A Debye temperature of 276 K, with a tolerance of 10 K, is to be found among 16 crystals that contain potassium. Each candidate is calculated separately with PBEsol in SIESTA.

Earlier calculations provide mean nearest-neighbour distance for all candidates, as summarised below.

| candidate | structure | mean nearest-neighbour distance (Å) |
|---|---|---|
| KZnF3 | cubic perovskite | 2.1987 |
| K3AgBr4 | Pm-3m | 3.1512 |
| K2MgH4 | I4/mmm | 2.2259 |
| KMg2Ga | F-43m | 3.2180 |
| CsK3F4 | Pm-3m | 2.7456 |
| K3NaH4 | Pm-3m | 2.7257 |
| K2MgZnF6 | Fm-3m | 2.1726 |
| K2TaNbO6 | Fm-3m | 2.1570 |
| KNbS3 | Amm2 | 2.4837 |
| KNa | CsCl type | 4.0264 |
| K4PbP2 | R-3m | 3.0426 |
| KN3 | R-3m | 1.6174 |
| KAu3Se2 | P-3m1 | 2.6834 |
| KTaO2 | P6_3/mmc | 2.2565 |
| K4SnP2 | R-3m | 2.9671 |
| KInSn | half-Heusler | 3.1689 |

Since earlier results for crystals that contain potassium show that a lower Debye temperature is mostly found together with a larger mean nearest-neighbour distance, the candidates were chosen accordingly.

The first candidate is K2MgZnF6, for which a Debye temperature of 493 K is obtained.

Too high a value is obtained, so the search moves to a larger mean nearest-neighbour distance. K4SnP2, at 2.9671 Å, gives 186 K.

Taking the last two results as a straight line, the target corresponds to a mean nearest-neighbour distance of roughly 2.7342 Å. K3NaH4 (2.7257 Å) is the nearest remaining candidate, and 351 K is obtained for it.

A linear estimate from the last two results places the target near a mean nearest-neighbour distance of 2.8354 Å. The closest remaining candidate is CsK3F4, at 2.7456 Å, which gives 275 K.

The result lies within tolerance, so this is the crystal being searched for.